Screening of crystals that contain titanium for a specified maximum zone-centre phonon frequency without LO shift

This memo sets out a search among 15 crystals that contain titanium for a maximum zone-centre phonon frequency without LO shift of 438.1 cm⁻¹ within 20.0 cm⁻¹, calculating one candidate at a time with PET-OMat-S in UPET 0.3.1.

Earlier calculations give the following values of volume per atom for the candidates.

```json
[
  {"candidate": "HfTiB2", "structure": "Pmn2_1", "volume per atom (Å³)": 11.86},
  {"candidate": "ZrTiPb2S6", "structure": "Amm2", "volume per atom (Å³)": 25.19},
  {"candidate": "TiBi", "structure": "NiAs type", "volume per atom (Å³)": 24.29},
  {"candidate": "TiTaSi2", "structure": "Pmc2_1", "volume per atom (Å³)": 15.11},
  {"candidate": "TiAlPdAs", "structure": "Pmn2_1", "volume per atom (Å³)": 17.15},
  {"candidate": "ZrHf4TiSi2O16", "structure": "P-4m2", "volume per atom (Å³)": 11.97},
  {"candidate": "Ti2SnB", "structure": "P6_3/mmc", "volume per atom (Å³)": 16.16},
  {"candidate": "Ti3Mo3SiGe2", "structure": "P-62m", "volume per atom (Å³)": 15.58},
  {"candidate": "TiVO3", "structure": "cubic perovskite", "volume per atom (Å³)": 11.47},
  {"candidate": "TiTaCoRu", "structure": "P4mm", "volume per atom (Å³)": 14.65},
  {"candidate": "TiO2", "structure": "P4_2/mnm", "volume per atom (Å³)": 10.70},
  {"candidate": "Zr2TiNbN2", "structure": "Amm2", "volume per atom (Å³)": 14.67},
  {"candidate": "La2TiZnO6", "structure": "P4/mmm", "volume per atom (Å³)": 12.47},
  {"candidate": "Rb2TiCl6", "structure": "Fm-3m", "volume per atom (Å³)": 29.91},
  {"candidate": "Ti2AlSn", "structure": "P6_3/mmc", "volume per atom (Å³)": 18.69}
]
```

Past results for crystals that contain titanium suggest that a larger volume per atom mostly means a lower maximum zone-centre phonon frequency without LO shift, and this is used to guide the search.

1. The first calculation, for Zr2TiNbN2, yields 542.7 cm⁻¹.
2. The value exceeds the target. We therefore moved to TiAlPdAs, whose volume per atom is larger at 17.15 Å³, and obtained 303.1 cm⁻¹.
3. From the last two results, a linear estimate puts the target at a volume per atom of roughly 15.75 Å³. Among those left, Ti3Mo3SiGe2 is nearest with 15.58 Å³. It yielded 441.3 cm⁻¹.

The result lies within tolerance of the target of 438.1 cm⁻¹, so the search closes with this crystal.